Looking for the biaxial strain in the (0001) plane that gives ScGa2InO6 (R3) the wanted mean nearest-neighbour distance

We want the mean nearest-neighbour distance of ScGa2InO6 (R3) at 2.052 Å, within 0.002 Å, and need the biaxial strain in the (0001) plane that gets us there. Method: SevenNet-l3i5, program: SevenNet. The available settings are limited to 0, +0.8, +1.6 and +2.4 %, and the answer must be sought among these.

Run 1 at 0 % gives 2.027 Å. With the value too low and knowing that stretching a crystal usually moves its atoms apart, we step over to +0.8 %. That run gives 2.037 Å. Good direction, too small a step. Going further to +1.6 % gives 2.046 Å. From a straight line through the two latest results, the target should be near +2.13 %. At +2.4 %, the closest option, the result is 2.056 Å. This search ends without a match. The target, 2.052 Å, lies between the results of the neighbouring settings +1.6 % and +2.4 %, and neither is close enough. +2.4 % comes nearest, giving 2.056 Å. A linear estimate puts 2.052 Å at roughly +2.08 %.